**Search over pressure for a chosen band gap of AlGaO3 (Cm)**

The aim was to find the pressure at which the band gap of AlGaO3 (Cm) reached 5.866 eV, within 0.010 eV. This was determined by calculations with PBE0@PBE in GPAW. The crystal structures had been relaxed beforehand with PBEsol. Only the settings 0, 1.5, 3 and 6 GPa were open to calculation.

A first calculation at 0 GPa yielded 5.796 eV.

The first run, at an extreme setting, had fallen short of the target. With only one direction open, 1.5 GPa came next. Its result was 5.868 eV. The target of 5.866 eV was thereby met within the tolerance, and the search ended after two runs.